## Tuning the volume per atom of In2Ge2O7 (Fd-3m) by biaxial strain in the (001) plane

This search concerned the biaxial strain in the (001) plane needed for In2Ge2O7 (Fd-3m) to reach a volume per atom of 10.253 Å³, within 0.030 Å³. The volume per atom was calculated with r2SCAN, using VASP. Runs could be performed only at -2, -1, 0, +1 and +2 %.

The first value obtained, at 0 %, was 10.548 Å³. At this stage the result was too high. It is known that stretching a crystal usually gives it more volume, so the search moved to -1 %. There the value was 10.406 Å³. A linear estimate from the last two runs put the target at about -2.1 %, so the next run was made at the nearest available setting, -2 %. It gave 10.267 Å³. That value was close enough to 10.253 Å³, and no further runs were made. In total the search took three runs.

For reference, the runs were gathered in the following table in chronological order.

| strain (%) | volume per atom (Å³) |
|---|---|
| 0 | 10.548 |
| -1 | 10.406 |
| -2 | 10.267 |